The density of Si3Ge (P-4m2) as a function of biaxial strain in the (001) plane

This section reports on a search for the biaxial strain in the (001) plane at which Si3Ge (P-4m2) attains a density of 3.27 g/cm³, with a tolerance of 0.01 g/cm³. All runs use PBE in VASP. Runs are possible at -4.5, -3, -1.5 and 0 % and at no other settings.

The initial run was made at 0 % and produced 3.08 g/cm³.

Because stretching a crystal usually lowers its density, a value that is too low indicates which side of the range to pursue. The run at -1.5 % was chosen on that basis and yields 3.14 g/cm³.

A straight line through the last two runs reaches the target at about -4.7 %. The nearest available setting is -4.5 %, which gave 3.27 g/cm³.

This lies within the tolerance of the target, and the search is concluded after three runs.